We look for the strain along [0001] under uniaxial stress at which ScInN2 (R-3m) has a density of 6.303 g/cm³, within 0.006 g/cm³. The runs use PBE in VASP 6.6.1. Calculations exist for -0.75, 0, +0.75 and +1.5 % and for no other settings.

We start at 0 %. The result is 6.346 g/cm³. The current value is too high, and stretching a crystal usually lowers its density. We therefore try +0.75 % and get 6.317 g/cm³. The value moved toward the target but stopped short. At +1.5 %, further on, it is 6.287 g/cm³. We found no setting within the tolerance. The target of 6.303 g/cm³ lies between the values for +0.75 % and +1.5 %. Of these, +0.75 % is closer, at 6.317 g/cm³. Interpolating between the two gives roughly +1.10 %.

The table below lists all runs in the order they were made.

```
strain (%)  density (g/cm³)
0                     6.346
0.75                  6.317
1.5                   6.287
```